### Reaching a set electron affinity in MoO3 (single layer) by varying the biaxial strain in its plane

Goal: find the biaxial strain in its plane at which MoO3 (single layer) has an electron affinity of 6.264 eV (±0.020 eV). All runs used r2SCAN in GPAW. Runs are only available at -2, 0, +1 and +2 %.

First run at 0 %, result 6.410 eV. That is too high, and one run doesn't tell which way to go, so I tried +2 %: 6.266 eV. That meets the target of 6.264 eV within the tolerance, so no further runs are needed.